Using PBEsol in VASP, I searched for the biaxial strain in the (111) plane that brings the in-plane stress of AlFe2O4 (spinel) to −4.80 GPa, within 0.50 GPa. The settings are limited to -1.5, -0.75, +0.75 and +1.5 %, so any run has to use one of them.

The first run, at +1.5 %, gave 4.51 GPa. The current value is too high. More stretching needs more tensile stress, so I chose +0.75 % as the next setting. It gave 2.28 GPa. A linear estimate from the last two runs points to about −1.63 %. I used −1.5 %, the closest available setting, and it gave −4.80 GPa. Since this lies within the tolerance, no further runs were needed. The search took three runs in total.